## Selecting from crystals that contain indium on the basis of minimum optical phonon frequency

One at a time, 16 crystals that contain indium are calculated with PBEsol in VASP 6.6.1 until one shows a minimum optical phonon frequency of 68 cm⁻¹, within 4 cm⁻¹.

The bulk modulus of each candidate is known from earlier calculations and is listed below.

| candidate | bulk modulus (GPa) |
|---|---|
| InCuGe (half-Heusler) | 70.90 |
| AlGaIn2Bi2As2 (Pmm2) | 48.23 |
| AlIn5As6 (Cm) | 56.97 |
| Al2Ga2InAs5 (Imm2) | 67.40 |
| GaIn2SbAs2 (Cm) | 53.78 |
| HfInAu2 (Heusler) | 148.75 |
| Ta3InC (Pm-3m) | 213.85 |
| GaInCdS4 (P222) | 42.26 |
| LuAlIn2O6 (R3) | 173.79 |
| Cr2In (I4/mmm) | 176.84 |
| CuInS2 (P3m1) | 85.14 |
| Ga2In3P5 (I-4m2) | 72.84 |
| AlGa2In2P5 (Cm) | 76.82 |
| GaIn3P4 (Amm2) | 69.84 |
| Li2InPt (F-43m) | 81.69 |
| YSc2In2N5 (Immm) | 188.46 |

The choice is guided by earlier results for crystals that contain indium: in these, a higher bulk modulus mostly comes with a higher minimum optical phonon frequency. First comes InCuGe, with a minimum optical phonon frequency of 58 cm⁻¹. Too low a result calls for a higher bulk modulus, and CuInS2, with 85.14 GPa, gives 71 cm⁻¹. The crystal thus meets the target within the tolerance, and the search ended.